Volume per atom of MgPbS2 (P3m1) as a function of pressure

Task: find the pressure that brings the volume per atom of MgPbS2 (P3m1) to 23.983 Å³ (tolerance 0.200 Å³). Method: optB86b-vdW, program: VASP. Runs can be carried out at 0, 2, 4 and 8 GPa and at no other setting.

The search begins at 0 GPa, where the value is 28.033 Å³. The current result is too high. It is known that pressure lowers the volume per atom. The search therefore moves to 4 GPa, which yields 25.757 Å³. A line through the last two points meets the target at about 7.1 GPa. The run at 8 GPa, the nearest setting, yields 24.085 Å³. The tolerance is met, so no further run is needed.